Using PET-OMat-S in UPET 0.3.1, I vary the strain along [1-100] under uniaxial stress until the volume per atom of HfSiC2 (P3m1) is 13.49 Å³ to within 0.01 Å³. I can only run the calculations at 0, +1, +2 and +3 %.

The first run, at +1 %, gives 13.39 Å³. So far the result is too low. I know that stretching a crystal usually gives it more volume, so the next setting to try was +2 %. It gave 13.44 Å³. The linear estimate from the last two runs is about +3.0 %. I used +3 %, the closest setting, and got 13.49 Å³. Good enough: the result is within tolerance, and I made three runs in total.